**Searching crystals that contain gallium for a target elastic constant C33**

The target is an elastic constant C33 of 306.7 GPa, with a tolerance of 9.0 GPa. We compute candidates from 16 crystals that contain gallium one after the other, using PET-OMat-S in UPET 0.3.1.

The following table gives the volume per atom of the candidates, as obtained in earlier calculations.

| candidate | structure | volume per atom (Å³) |
|---|---|---|
| GaFe6Sn | P-6m2 | 13.1 |
| Al2GaSb2N | P3m1 | 23.5 |
| Sc3Ga5N8 | P3m1 | 12.9 |
| Ga2RhRu | P4/mmm | 13.9 |
| AlGa2BN4 | P-42m | 9.8 |
| AlGaBi2 | I-42d | 33.8 |
| AlGa2In2As5 | I-4m2 | 26.0 |
| NbGaNi2 | P4/mmm | 13.3 |
| AlGa2SbAs2 | I-4m2 | 25.7 |
| Ga3In2As4P | I-4m2 | 25.5 |
| Y3Sc3GaN7 | R3m | 12.6 |
| Ga6AsN5 | P31m | 13.3 |
| AlGa2In3P6 | P3m1 | 23.6 |
| GaAlSb2 | R3m | 30.1 |
| Ga2AsP | P3m1 | 22.3 |
| GaAuS2 | R-3m | 21.0 |

Among crystals that contain gallium, a larger volume per atom has mostly gone together with a lower elastic constant C33 in earlier results, and the search makes use of this. For GaAuS2, the first candidate, we obtain an elastic constant C33 of 275.7 GPa. This is too low, so we take a crystal with a smaller volume per atom next: Ga2RhRu, whose volume per atom is 13.9 Å³. It gives 301.2 GPa. This crystal matches the target of 306.7 GPa, and the search stops after two runs.